## Share of S replaced by Se and the lattice parameter a of NaYS2 (R-3m)

This section determines the share of S replaced by Se at which NaYS2 (R-3m) has a lattice parameter a of 4.0326 Å, within 0.0080 Å, using r2SCAN in the unnamed plane-wave code. Calculations can only be run at 0, 33.3, 50, 83.3 and 100 %.

Starting at 100 %, the calculation yields 4.1307 Å.

A value that is too high, from a first run at an extreme setting, leaves settings on one side only. Next in line was 50 %, which gave 4.0536 Å.

Drawing a straight line through the last two results puts the target near 36 %, so the next run is at 33.3 %. It gives 4.0277 Å.

This lies within the tolerance, and the search ends here.